This brief records a search among 12 crystals that contain titanium for a Debye temperature of 611 K (tolerance 20 K). Each candidate is calculated in turn with UPET at the PET-MAD-S 1.6 level.

The table below lists the mean nearest-neighbour distance of each candidate, taken from previous calculations.

```
candidate  structure  mean nearest-neighbour distance (Å)
Ti4AlSbC2      P-6m2                               2.3206
Ti2VC3          Immm                               2.1252
TiTaW6          Pmmm                               2.7524
Ti4TaC2N3        R3m                               2.1383
HfTiN2          C2/m                               2.1563
Ti4AlInN2      P-6m2                               2.2898
Ti2AlCu       P2_1/m                               2.6236
HfTiN2        P4/mmm                               2.2038
TiMo2         I4/mmm                               2.7090
TiVGe2          Pmmm                               2.5896
TiPdSi2       P2_1/m                               2.4311
TiOs       CsCl type                               2.6753
```

The selection is guided by a trend seen in earlier results for crystals that contain titanium: those with a larger mean nearest-neighbour distance tend to have a lower Debye temperature.

Calculation begins with Ti4AlSbC2, which gives 575 K.

The last value being too low, Ti4AlInN2 follows, with a smaller mean nearest-neighbour distance of 2.2898 Å. It returns 601 K.

This crystal therefore meets the requirement, and the search concludes after two runs.